For Pt2Si (P-62m), the share of Si replaced by Ge is varied until the calculated density equals 16.54 g/cm³ within 0.04 g/cm³. All runs use r2SCAN in GPAW 26.7.0. Calculations are available only at the settings 0, 33.3, 66.7 and 100 %.

At 33.3 %, the first calculation yields 16.09 g/cm³. A second point is needed, as the value is too low but one run cannot show which way to go. At 0 %, the result is 15.80 g/cm³.

The last two results, joined by a straight line, point to about 85 %. Since the nearest available setting is 100 %, the next run is made there. It gives 16.53 g/cm³. This is close enough to the target of 16.54 g/cm³, and the search stops.